# Screening crystals that contain gallium by elastic constant C13

Which of 10 crystals that contain gallium has an elastic constant C13 of 73.03 GPa, within 2.00 GPa? We calculate the elastic constant C13 for one candidate at a time, using PET-OMAD-S in UPET 0.3.1. The table below lists the formation energy of each candidate. These values come from earlier calculations.

```
candidate,structure,formation energy (eV/atom)
GaInP2,P3m1,-0.266
GaInCdTe4,I-4,-0.326
Sc3GaInN5,R3m,-1.228
Ga2AsP,P-4m2,-0.350
Ga7SbAs6,R3m,-0.271
Ga7Sb3AsP3,R3,-0.241
Ti2GaB,P6_3/mmc,-0.441
Ga4SbAs2P,I-42m,-0.272
NaGaSi,P4/nmm,-0.037
Ga2CS,P3m1,-0.063
```

Earlier results for crystals that contain gallium show a trend. Those with a higher formation energy mostly have a lower elastic constant C13. I used this to choose the next candidate. For GaInP2, the first candidate, we get 36.87 GPa. The result is below the target. The next candidate should have a lower formation energy. We choose Ti2GaB, at -0.441 eV/atom. It gives 72.59 GPa. This is within the tolerance. So this crystal is the one, found after two runs.